Here the strain along [001] under uniaxial stress is varied until the calculated volume per atom of SiO2 (Fd-3m) lies within 0.020 Å³ of 17.198 Å³. All runs use Vashishta in LAMMPS. Runs are possible only at the following settings: -2.4, -1.2, 0, +1.2 and +2.4 %.

The initial run is made at 0 % and returns 17.250 Å³. The latest result is too high. The next setting is taken from the side indicated by the fact that stretching a crystal usually gives it more volume, so the search proceeds to -1.2 %, where the value is 17.163 Å³. Because the results for the neighbouring settings -1.2 % and 0 % bracket the target of 17.198 Å³ without either lying within the tolerance, no setting is selected. The nearer one is -1.2 %, which gives 17.163 Å³. A straight line through both results meets the target at approximately -0.7 %.